This search covers 9 crystals that contain indium, and the aim is an effective electron mass of 0.05 mₑ within 0.01 mₑ. Candidates are calculated one by one with r2SCAN in GPAW. Before these calculations, all structures were relaxed with PBE.

Listed below is the band gap of every candidate, as obtained in earlier calculations.

\begin{tabular}{lr}
\hline
candidate & band gap (eV) \\
\hline
Al3Ga2InP6 (P31m) & 1.88 \\
YAl2InO6 (R3) & 3.90 \\
Cs2NaInF6 (Fm-3m) & 6.14 \\
Li2GaInO4 (P-3m1) & 2.48 \\
Al2GaIn3As4P2 (C2) & 1.01 \\
CsInI2 (P-3m1) & 2.68 \\
In2CdO4 (spinel) & 1.38 \\
Ga3In3As4P2 (C222) & 0.39 \\
AlGa2InO6 (P-3m1) & 2.56 \\
\hline
\end{tabular}

The choice draws on earlier results for crystals that contain indium: those with a larger band gap mostly show a larger effective electron mass. The first candidate is YAl2InO6, with an effective electron mass of 0.39 mₑ. Too high. Next comes Ga3In3As4P2, whose band gap is smaller, at 0.39 eV, and its result is 0.03 mₑ. Linear estimation from the last two results suggests a band gap of about 0.59 eV. With 1.01 eV, Al2GaIn3As4P2 is the nearest candidate left. It yields 0.08 mₑ. Based on the results so far and the selection rule, the crystal sought should have a band gap between 0.39 eV and 1.01 eV. None of the candidates not yet tried lies there, so the search closes after three runs without a match. The closest computed value belonged to Ga3In3As4P2: 0.03 mₑ.